Our target is a minimum direct gap of 2.675 eV, within 0.100 eV, among 15 crystals that contain yttrium. The minimum direct gap is calculated one crystal at a time with PBEsol in VASP 6.6.1. For reference, these are the formation energies of the candidates from earlier calculations.

```
candidate         formation energy (eV/atom)
YSc2Al3N6 (C2)                       −1.5292
Y2SiGeO7 (Cm)                        −3.0220
YGa2InO6 (P-3m1)                     −2.3191
Y3AlN4 (P3m1)                        −1.4747
YAl2GaN4 (C2/m)                      −1.0724
LuY3Si6N8O6 (Cm)                     −2.2140
YAl2GaN4 (Pmmm)                      −0.9646
KYZr2O6 (P4/mmm)                     −3.1872
YTaO4 (Cmc2_1)                       −3.2904
Rb2YTe2F (Cmmm)                      −1.5824
Y2ScAlGaN5 (Cm)                      −1.3328
Y3InN4 (Pmmm)                        −1.3698
YAl2GaN4 (P3m1)                      −1.1584
Y2GaInO6 (P-6m2)                     −2.7425
YInO3 (P3m1)                         −2.5707
```

The choice is guided by earlier results for crystals that contain yttrium, in which those with a higher formation energy mostly have a smaller minimum direct gap. The first candidate is Rb2YTe2F, and its minimum direct gap comes out as 1.259 eV. That is too low, so next we take a crystal with a lower formation energy: Y2GaInO6, whose formation energy is −2.7425 eV/atom. It gives 2.614 eV. That is within the tolerance, so the search is over.